Search across 10 tungsten-doped crystals. Target substitution energy: 0.145 eV ± 0.008 eV. Each candidate is run with PBE+D3(BJ) in VASP 6.6.1.

Distance to the site's neighbours of the candidates, from earlier calculations:

```
candidate  crystal structure                                                                defect  mean distance to neighbours (Å)
TaMoSe4                P-6m2  W-doped, −0.75% biaxial strain in the (0001) plane, cell of 24 atoms                           2.5393
Ti2Se3S                 P3m1                                             W-doped, cell of 24 atoms                           2.5357
NbMoSe4                P-6m2                                             W-doped, cell of 24 atoms                           2.5429
ReSnSeS3                P3m1                                             W-doped, cell of 24 atoms                           2.4534
TaMoS4                 P-6m2                                             W-doped, cell of 24 atoms                           2.4150
VMoS4                  P-6m2                                             W-doped, cell of 24 atoms                           2.3983
Mo4Se3S5                P3m1                                             W-doped, cell of 36 atoms                           2.4632
Mo2Se3S                 P3m1                                             W-doped, cell of 24 atoms                           2.5254
Mo2SeS3                 C2/m                                             W-doped, cell of 24 atoms                           2.4418
VMo3S8                  Imm2                                             W-doped, cell of 24 atoms                           2.3881
```

Earlier results on tungsten-doped crystals show a trend: where distance to the site's neighbours is larger, substitution energy is mostly higher. Candidates are chosen with this in mind.

The first crystal calculated is W-doped Mo2SeS3, with a substitution energy of 0.223 eV.

The result is above target, so W-doped TaMoS4, with a smaller distance to the site's neighbours of 2.4150 Å, is next. It gives 0.151 eV.

Match found after two runs: this is the crystal that was sought.